## Finding the biaxial strain in the (010) plane that gives PtIr7 (Cmmm) a desired volume per atom

At which biaxial strain in the (010) plane does the volume per atom of PtIr7 (Cmmm) come to 14.58 Å³, within 0.04 Å³? We settle this by calculations with PET-OMAD-S in UPET 0.3.1. Calculations are available only at the following settings: -2.4, -1.2, 0, +1.2 and +2.4 %.

A first calculation at 0 % yields 14.14 Å³.

The value so far is too low. Since stretching a crystal usually gives it more volume, the next setting to try is +2.4 %, which gives 14.59 Å³. With that, the target is met within the tolerance, and the search ends.